This entry searches 10 crystals of 5 elements for a band gap of 1.369 eV, within 0.100 eV. Each candidate is calculated in turn with PBE in CP2K. The crystal structures had been relaxed with PBEsol before these calculations.

Known values of mean atomic mass for the candidates:

| candidate | structure | mean atomic mass (u) |
|---|---|---|
| Y2AlGa3In2O12 | R3 | 41.8 |
| Ba4ZrTiSn2O12 | I4/mmm | 55.9 |
| NaY3TeSeS3 | P-6 | 65.8 |
| YSc3AlInN6 | Cm | 37.5 |
| ZrTiGePbO6 | Pmm2 | 51.5 |
| ScNbAlGaSb2 | Cm | 79.7 |
| La2Al3Ga3Pd2Pt2 | P-3m1 | 97.6 |
| CaZrTiPbO6 | Pmm2 | 48.2 |
| ScInSiGeO7 | P1 | 33.9 |
| BaCaHfSnO6 | F-43m | 57.1 |

Among crystals of 5 elements, those with a higher mean atomic mass mostly have a smaller band gap. The search uses this as a guide.

The first candidate is ZrTiGePbO6. Its band gap comes out at 1.764 eV. Above the target. The search turns to BaCaHfSnO6, whose mean atomic mass is 57.1 u, a higher value. Its result is 3.942 eV. The result for BaCaHfSnO6 moved away from the target, against the rule of thumb. The mean atomic mass is not all that counts. Since the value is too high, we try ScNbAlGaSb2, whose mean atomic mass is higher at 79.7 u. The result is 0.000 eV. Linear estimate from the last two results: mean atomic mass of about 71.9 u. Nearest remaining candidate: NaY3TeSeS3, at 65.8 u. Result: 1.386 eV. That is close enough to 1.369 eV. This crystal is the one looked for.